Our question concerns GaIn3Se3S (P3m1): what biaxial strain in the (0001) plane brings its minimum direct gap to 0.40 eV, give or take 0.02 eV? To find out, we run PBE+D3(BJ) calculations in Quantum ESPRESSO. Keep in mind that runs are available only at -1, -0.5, 0, +0.5 and +1 %, so the answer has to be one of these values.

At 0 %, where we start, the calculation gives 0.44 eV.
This is too high, and from a single run we cannot tell which way to go, so we make a second run at +0.5 %. It gives 0.35 eV.
No available setting meets the target of 0.40 eV. It lies between the results for the neighbouring settings 0 % and +0.5 %, yet both miss it by more than the tolerance allows. Of these, 0 % comes closest with 0.44 eV, while linear interpolation between them places the target at roughly +0.22 %.